This search fixes the strain along [001] under uniaxial stress for which Ca3Cu2Cl2O4 (I4/mmm) reaches a uniaxial stress of 0.6 GPa, give or take 0.1 GPa. Calculations: PBEsol, the unnamed code. We can run the calculations only at -2.4, -1.2, +1.2 and +2.4 %.

The run at +2.4 % gives 0.9 GPa. So far the value is too high, and more stretching needs more tensile stress. This points to −1.2 % as the next setting. It gives −0.8 GPa. Since the results at −1.2 % and +2.4 % bracket the target, we try +1.2 %, which lies in between, and get 0.6 GPa. That lies close enough to 0.6 GPa, and the search ends after three runs.

Here are the runs from this entry, in the order they ran.

| strain (%) | uniaxial stress (GPa) |
|---|---|
| 2.4 | 0.9 |
| −1.2 | −0.8 |
| 1.2 | 0.6 |